The question for WS2 (P6_3/mmc) is at which biaxial strain in the (0001) plane its volume per atom reaches 16.9 Å³, within 0.1 Å³. We answer it with PET-OMAD-S+D3(BJ) calculations in UPET. It is worth keeping in mind that the runs are limited to a fixed set of settings, namely -1.5, 0, +1.5 and +3 %.

A first calculation at 0 % yields 16.5 Å³. Our current result is too low. We know from physics that stretching a crystal usually gives it more volume. This points to +1.5 % as the next setting, and the calculation gives 16.9 Å³. Since this lies within the tolerance, no further runs are needed. In total the search took two runs.